Among 13 crystals that contain bismuth, one with a band gap of 1.529 eV, within 0.100 eV, is sought. Candidates are calculated one at a time with revPBE in SIESTA. The structures used here are those relaxed with PBEsol. Each candidate's mean atomic mass is known beforehand and listed below.

```
candidate           mean atomic mass (u)
RhPbBi (Ima2)                     173.03
TaNbBi2O8 (Pm)                     68.32
K2LiBiI6 (Fm-3m)                  105.55
AlBiO3 (I4/mcm)                    56.79
Al3BiO6 (R3)                       38.59
TaBiSe4 (Cmmm)                    117.64
Ba2TaBiO6 (P4/mmm)                 76.06
NaBiS2 (I4_1/amd)                  74.02
In5Bi2P3 (I-4m2)                  108.50
LuAl2BiO6 (P4/mmm)                 53.39
BiFeO3 (R3c)                       62.56
LaYAu2Bi4 (P4mm)                  182.21
AlBiO3 (R3c)                       56.79
```

Among crystals that contain bismuth, those with a higher mean atomic mass have mostly had a smaller band gap in earlier results, and the choice of candidates follows this.

Starting with NaBiS2 gives 0.814 eV. Since the value is too low, the search moves to a lower mean atomic mass: LuAl2BiO6 (53.39 u), giving 2.501 eV. A straight line through the last two points calls for a mean atomic mass of about 65.28 u. BiFeO3, whose mean atomic mass is 62.56 u, comes nearest and gives 0.000 eV. The result is too low, so AlBiO3 (I4/mcm) follows, with a lower mean atomic mass of 56.79 u. It yields 1.595 eV. The result is within the tolerance, and this crystal is the one sought.